## Selection of a crystal by density from crystals of three elements

Which of 14 crystals of three elements has a density of 5.122 g/cm³, within 0.300 g/cm³, is determined with r2SCAN in VASP, the density being calculated for one candidate at a time.

Each candidate is listed below with its mean atomic mass, known in advance.

| candidate | mean atomic mass (u) |
|---|---|
| TiTaC2 (R-3m) | 63 |
| NbMo5N6 (C2/m) | 55 |
| In5AgSe8 (F-43m) | 94 |
| Cs2HgO2 (I4/mmm) | 100 |
| Hf2SeS (Imm2) | 117 |
| BaTiS3 (cubic perovskite) | 56 |
| ZrHf4C5 (Immm) | 87 |
| LuOs2Si2 (I4/mmm) | 122 |
| LiAlC (P6_3/mmc) | 15 |
| Zr3HfO8 (P4/mmm) | 48 |
| AlW2Mo3 (Pm) | 114 |
| Ge6Te5Se (Cm) | 96 |
| TiCr2Ga5 (I4/mmm) | 63 |
| MgGeO3 (R32) | 29 |

Earlier results for crystals of three elements show that a higher mean atomic mass mostly goes with a higher density. This is used to guide the choice.

The search starts with LiAlC, giving 2.121 g/cm³. Too low a value is obtained, so the search moves to a higher mean atomic mass. For Zr3HfO8, with 48 u, the result is 7.361 g/cm³. The last two results, joined by a straight line, suggest a mean atomic mass of about 34 u. Among those left, MgGeO3 (29 u) is closest, and it gives 5.013 g/cm³. The target is met by this crystal, so no further candidates are examined.